This record asks which of 12 films with (110) faces has an electron affinity of 1.933 eV, to within 0.100 eV. The electron affinity is calculated for one candidate at a time with PBEsol in GPAW 26.7.0.

Values of band gap from earlier calculations are listed for every candidate below.

\begin{tabular}{lrrr}
\hline
candidate & crystal structure & film & band gap (eV) \\
\hline
K2HgO2(110) & I4/mmm & 8.3 Å & 2.276 \\
MgCdTe2(110) & I-42d & 6.9 Å & 1.903 \\
SnPbTe2(110) & P4/mmm & 9.5 Å & 0.224 \\
LiAsSe2(110) & C2/m & 10.8 Å & 0.491 \\
SiGe2Sn(110) & I-42d & 4.1 Å, H-capped & 1.838 \\
MgZnO2(110) & P4/mmm & 8.5 Å & 1.266 \\
LiH(110) & rock salt & 14.1 Å & 2.776 \\
TaCrO4(110) & I4\_1md & 9.3 Å & 0.795 \\
TiS2(110) & I-42d & 5.7 Å & 1.003 \\
CaTe(110) & rock salt & 8.9 Å & 1.529 \\
RbBr(110) & rock salt & 7.3 Å & 3.603 \\
ZnCdTe2(110) & I-42d & 4.4 Å & 2.176 \\
\hline
\end{tabular}

Earlier work on films with (110) faces suggests that their band gaps and electron affinities mostly move in opposite directions, a larger band gap going with a smaller electron affinity. That guided the selection here.

Starting with TaCrO4(110), the calculated electron affinity is 5.196 eV. The value is above the target, so RbBr(110) is chosen for its larger band gap of 3.603 eV. Its result is 1.726 eV. The value is below the target, so LiH(110) is chosen for its smaller band gap of 2.776 eV. Its result is 1.476 eV. Contrary to the rule of thumb, LiH(110) ended up further from the target. Evidently band gap is not all that counts. The search goes on. To bring the value up, a candidate with a smaller band gap is needed. K2HgO2(110), whose band gap is 2.276 eV, gives 1.928 eV. As this is close enough to the target of 1.933 eV, no further crystals were examined.